**The density of LaYO3 (P3m1) as a function of biaxial strain in the (10-10) plane**

We want to find the biaxial strain in the (10-10) plane at which the density of LaYO3 (P3m1) comes to 5.874 g/cm³, to within 0.010 g/cm³, and use PBE calculations in VASP 6.6.1 for this purpose. We cannot choose the setting freely, because runs are possible only at 0, +1.5, +3 and +4.5 %.

The search begins at 0 %, where the value is 6.018 g/cm³. As stretching a crystal usually lowers its density, and the present value is too high, the search moves towards +3 %. With this setting we obtain 5.870 g/cm³. The result therefore meets the target of 5.874 g/cm³ within the tolerance, and we end the search. Between the runs, an interpolation places the exact value of 5.874 g/cm³ at about +2.92 %.